Density among crystals that contain oxygen

The task is to identify which of 9 crystals that contain oxygen has a density within 0.20 g/cm³ of 4.83 g/cm³, calculating the density with MACE-MPA-0 in MACE for one candidate at a time.

Already available is the mean atomic mass of every candidate, as shown below.

```
candidate,structure,mean atomic mass (u)
Zn4CoO5,Immm,40.0
ZrSnPb2O6,I4mm,72.0
SnSiO4,P-6m2,35.1
MgZn4CdO6,C2,41.2
AlGaO3,P6_3/mmc,28.9
Ba2NbGaO6,P4/mmm,53.3
Zr2TiGeO8,C2/m,35.9
Al3InO6,Pm,29.2
Bi4TeSeO4,Cmmm,110.6
```

Earlier results for crystals that contain oxygen show that those with a higher mean atomic mass mostly have a higher density. This guides the choice of candidates. We start with ZrSnPb2O6: 8.14 g/cm³. The result exceeds the target. Moving to a lower mean atomic mass, we take AlGaO3 (28.9 u), which gives 4.76 g/cm³. The target of 4.83 g/cm³ is reached with AlGaO3, at 4.76 g/cm³, after two runs.